# Searching crystals of space group R32 that contain oxygen for a target minimum direct gap

The search covers 8 crystals of space group R32 that contain oxygen and seeks a minimum direct gap of 1.68 eV, within 0.20 eV, using AM05 in Quantum ESPRESSO for one candidate after another. The geometries rest on a prior relaxation with PBEsol, a different method from the one used for the values.

For every candidate, the mean atomic mass is already known and appears in the table.

```
candidate,mean atomic mass (u)
BaTiAl2O6,33.52
BaAl2SnO6,40.60
KBe2BO3F2,17.10
RbBe2BO3F2,22.26
BaZrAl2O6,37.85
BaHfAl2O6,46.58
CsBe2BO3F2,27.53
YAl2GaO6,30.86
```

Earlier results for crystals of space group R32 that contain oxygen show that those with a higher mean atomic mass mostly have a smaller minimum direct gap. This guides the choice of candidates.

1. The search starts with YAl2GaO6, whose minimum direct gap comes out at 2.68 eV.
2. Too high. A candidate with a higher mean atomic mass follows, namely BaTiAl2O6 at 33.52 u, and yields 1.71 eV.

This crystal is the one the search looks for, so the search stops here.